## Exercise: searching crystals that contain oxygen for a wanted elastic constant C12

The task is to find, among 8 crystals that contain oxygen, a crystal whose elastic constant C12 is 157 GPa. A deviation of 3 GPa is allowed. The calculations use PBEsol in the unnamed plane-wave code, one crystal after another. Earlier calculations give the volume per atom of each candidate. They are listed below.

| candidate | structure | volume per atom (Å³) |
|---|---|---|
| YScO3 | R32 | 12.854 |
| LaBiTeO2 | I4mm | 20.639 |
| Ca2Ti2O5 | P4/mmm | 11.895 |
| MgBi2O6 | P4_2/mnm | 12.825 |
| Sr2AgSbO6 | I4/m | 13.327 |
| Sr2ScNbO6 | Fm-3m | 13.085 |
| SrCaSn2O6 | Fm-3m | 13.181 |
| ZrO2 | P4_2/nmc | 11.086 |

Among crystals that contain oxygen, a larger volume per atom mostly goes with a lower elastic constant C12. This is known from earlier results, and it guides our choice.

We start with ZrO2. The result is 224 GPa.

The result lies above the target. So we turn to Sr2AgSbO6, which has a larger volume per atom of 13.327 Å³. Its value is 112 GPa.

The last two results define a straight line. On it, the target falls at a volume per atom of about 12.427 Å³. MgBi2O6 comes closest, with 12.825 Å³, and gives 113 GPa.

Too low. We move to a smaller volume per atom and choose Ca2Ti2O5 (11.895 Å³). This gives 168 GPa.

Summary of the search. Lower bound on the volume per atom: 11.895 Å³. Upper bound: 12.825 Å³. Both bounds follow from the results so far and the search rule. Untried candidates in this range: none. Closest result: Ca2Ti2O5, with 168 GPa.